I want to find which of 15 crystals of space group P3m1 has a band gap of 0.29 eV, within 0.07 eV. I calculate the band gap for one candidate at a time with WC in FLEUR. The crystal structures had been relaxed with PBEsol before these calculations. Candidates with their mean atomic mass, known in advance:

| candidate | mean atomic mass (u) |
|---|---|
| YSc2In3N6 | 50.61 |
| Al3CoNiRh | 50.25 |
| Sc3GaIn2N6 | 43.19 |
| Co2Ni2PdPt | 89.46 |
| NiAg | 83.28 |
| YAl2GaN4 | 33.58 |
| Cd2HgTeS2 | 102.86 |
| Ca2PCl | 36.65 |
| Mg4TeS3 | 40.12 |
| Mg2SeS | 39.91 |
| TaNbCrN3 | 61.31 |
| FeCoNi | 57.82 |
| InAlSb2 | 96.33 |
| Si5Ge3 | 44.79 |
| CrCoAsP | 54.21 |

Previous results for crystals of space group P3m1 link a higher mean atomic mass with a smaller band gap in most cases, and I choose the next candidate with that in mind.

First run: YAl2GaN4, with a band gap of 1.84 eV. That is too high, so next is a crystal with a higher mean atomic mass: NiAg, at 83.28 u. It gives 0.00 eV. To bring the value up I chose TaNbCrN3, whose mean atomic mass of 61.31 u is lower. Its result is 0.00 eV. The result is below the target, so I picked CrCoAsP, with a lower mean atomic mass of 54.21 u. Result: 0.00 eV. Below target. Next candidate: Si5Ge3, mean atomic mass 44.79 u, which is lower. It gives 0.28 eV. Good enough: this crystal meets the target, and it took five runs.